We sought the pressure at which the mean nearest-neighbour distance of SiGe (zinc blende) reaches 2.3642 Å, within 0.0009 Å. The mean nearest-neighbour distance was calculated with LDA in CP2K 2026.2. Only 0, 0.5, 1, 1.5 and 2 GPa are available as settings for the runs.

A first calculation at 0 GPa yields 2.3734 Å.

It is known that pressure usually brings the atoms closer together. The result so far was too high, so the next setting was 1 GPa. This gave 2.3645 Å. The target is reached at 1 GPa, with 2.3645 Å. In total we made two runs.